At what strain along [0001] under uniaxial stress does ScAlGa2O6 (R3) attain a density of 5.121 g/cm³, to within 0.007 g/cm³? Calculations with PET-OMAD-S in UPET are used to answer this. Within this study, a crystal can be evaluated at -2.4, -1.2, 0, +1.2 and +2.4 % only.

The first run, at 0 %, gives 5.194 g/cm³. So far the value is too high. It is known that stretching a crystal usually lowers its density. The search therefore moves to +2.4 %, and the result is 5.125 g/cm³. The result lies within the tolerance, so the search is concluded.